Which share of S replaced by Se gives Sb2S3 (single layer) the band gap we want

What share of S replaced by Se puts the band gap of Sb2S3 (single layer) at 0.943 eV? Within 0.020 eV is good enough. We try settings one by one with PBE in VASP 6.6.1. The choices are 0, 33.3, 50, 83.3 and 100 %. Those are the only settings we can run.

Let's begin at 0 %. We get 1.213 eV.

Too high at the extreme setting. So we can drop that end and look only the other way. 33.3 % is next. The result is 1.049 eV.

The straight line through the last two results reaches the target near 55 %. So next is 50 %, the closest we have. That gives 0.944 eV.

That is close enough to 0.943 eV. The search is done after three runs.